Which of 8 crystals of space group P2_1/c that contain oxygen has a volume per atom of 17.40 Å³, within 0.30 Å³? The volume per atom is calculated with PBE+D3(BJ) in VASP 6.6.1, one candidate at a time.

For each candidate, the mean atomic mass is known in advance:

| candidate | mean atomic mass (u) |
|---|---|
| InH3O3 | 23.69 |
| SbAsO3 | 48.94 |
| Sn5O6 | 62.69 |
| GaH3O3 | 17.25 |
| Sb2O3 | 58.30 |
| MnC2O6 | 19.44 |
| VOF3 | 24.79 |
| SbOF | 52.25 |

For crystals of space group P2_1/c that contain oxygen, earlier results link the mean atomic mass to the volume per atom: where the mean atomic mass is higher, the volume per atom is mostly larger. The choice of candidates follows this. The first candidate is MnC2O6, with a volume per atom of 14.03 Å³. Too low, so the search moves to a higher mean atomic mass. SbAsO3, with 48.94 u, gives 15.76 Å³. The result falls short of the target. Sb2O3, whose mean atomic mass is higher at 58.30 u, follows and gives 17.08 Å³. A straight line through the last two points suggests a mean atomic mass of about 60.57 u, so Sn5O6, with 62.69 u, is next. It gives 17.46 Å³. This is the crystal that was looked for, and the search ends.